For Li4GeO4 (P-1), the biaxial strain in the (001) plane that brings the band gap to 4.025 eV within 0.005 eV was sought through calculations with PBEsol in Quantum ESPRESSO. Runs are restricted to the settings -2, -1, 0, +1 and +2 %.

A first run was made at 0 % and gave 3.990 eV. As the value was too low and the direction of change was not yet known, a second run was made at +2 %. It gave 3.927 eV. A straight line through the last two runs reaches the target at about -1.1 %. The nearest available setting, -1 %, gave 4.008 eV. According to a straight line through the two latest results, the target lies at about -1.6 %. At -2 %, the nearest possible setting, 4.022 eV was obtained. As this falls within the tolerance, no further settings were examined.

The table below gives every run in the sequence in which it was carried out.

| strain (%) | band gap (eV) |
|---|---|
| 0 | 3.990 |
| 2 | 3.927 |
| -1 | 4.008 |
| -2 | 4.022 |